Among 13 crystals of space group Imma, one is sought whose formation energy equals −1.99 eV/atom within 0.05 eV/atom. Each candidate is calculated in turn with PBE+U in VASP 6.6.1. The following table summarizes the volume per atom of the candidates, as obtained in earlier calculations.

```
candidate  volume per atom (Å³)
KGaNiF6                   15.17
CsVTlF6                   20.55
MnNiSnO4                  12.35
KMnCrF6                   16.65
Na2MnRhF7                 13.97
VTlW2O8                   12.94
NaMnNiO4                  11.30
TiNiAgO4                  11.91
Na2CrFeO4                 10.68
CsNiBF6                   12.96
RbGaFeF6                  16.02
InNiCu2F7                 13.47
KMnZnF6                   15.95
```

Earlier results for crystals of space group Imma indicate that the volume per atom and the formation energy mostly move in opposite directions. Candidates with a larger volume per atom are therefore expected to have a lower formation energy.

1. The first candidate is TiNiAgO4, whose formation energy comes out as −1.88 eV/atom.
2. The value exceeds the target. The next choice is MnNiSnO4, which has a larger volume per atom of 12.35 Å³, and the calculation gives −1.75 eV/atom.
3. With MnNiSnO4, the result moves away from the target rather than toward it. The volume per atom is evidently not all that counts, and further candidates are needed. Since the result is above the target, a crystal with a larger volume per atom is chosen next. This is InNiCu2F7, whose volume per atom is 13.47 Å³, and its result is −2.02 eV/atom.

That result is within the tolerance, so this is the crystal that was sought.